# Tuning the mean nearest-neighbour distance of AlP (zinc blende) by biaxial strain in the (110) plane

We search for the biaxial strain in the (110) plane at which the mean nearest-neighbour distance of AlP (zinc blende) reaches 2.376 Å within 0.002 Å, computing each run with GFN1-xTB in tblite 0.8.0. Runs are possible only at -3, -2, -1 and 0 %, and the search therefore stays within this set.

We start at 0 % and obtain 2.408 Å. So far the value is too high. We know that stretching a crystal usually moves its atoms apart. The next run therefore uses -1 % and returns 2.391 Å. From a linear estimate through the last two points, the target lies at about -1.9 %. At the nearest setting, -2 %, we find 2.375 Å. The value falls within the tolerance. We stop the search.